Which of these 11 crystals that contain hafnium has an elastic constant C11 of 443 GPa, give or take 10 GPa? We work through them one by one with PET-OMat-S runs in UPET. The table below gives the formation energy of each candidate, taken from earlier calculations.

```
candidate      structure  formation energy (eV/atom)
HfPdGe      half-Heusler                       -0.72
HfPdRuSi2          I-4m2                       -0.70
Hf4AlInC2          P-6m2                       -0.74
ZrHfAl3C4          P-6m2                       -0.53
Zr3HfAl4N8         P-3m1                       -1.20
HfTi2N3           I4/mmm                       -1.78
Hf3V2CN4            R-3m                       -1.37
HfTiSi            P4/nmm                       -0.72
Hf2CrMoN4           P4mm                       -1.08
Zr3Hf2In           P-6m2                       -0.07
Hf4Sn2CN           P-3m1                       -0.94
```

For crystals that contain hafnium, past results show formation energy and elastic constant C11 mostly moving in opposite directions: a higher formation energy, a lower elastic constant C11. That steers the search.

Run 1 is HfPdRuSi2, and the elastic constant C11 comes out as 269 GPa.

Too low, so we chose Hf3V2CN4, with a lower formation energy of -1.37 eV/atom. It gives 420 GPa.

That falls short. Trying a lower formation energy with HfTi2N3 (-1.78 eV/atom) gives 465 GPa.

Stopping the search for now, with the target of 443 GPa not reached. Based on the rule behind the search and the results in hand, the crystal would need a formation energy in the range -1.78 eV/atom to -1.37 eV/atom, and none of the remaining candidates is in that range. The closest value came from HfTi2N3: 465 GPa.